On the share of In replaced by Zn at which In4Se3S (Pm-3m) attains a prescribed lattice parameter a

At what share of In replaced by Zn does the lattice parameter a of In4Se3S (Pm-3m) come to 5.35 Å, within a tolerance of 0.03 Å? This is settled by calculations at the PBEsol level in the unnamed code. Calculations are, however, available only at 0, 25, 50, 75 and 100 %, so the answer must be drawn from these settings alone.

The calculation at 0 % returns 5.76 Å. At the extreme setting tried first, the value came out too high. This leaves only the settings on one side of it, and of these 50 % is the next to be tried, yielding 5.49 Å.

On a linear estimate, the target should be met at approximately 76 %. The closest setting on offer is 75 %, and there the result is 5.35 Å. This falls within the tolerance, and the search concludes after three runs.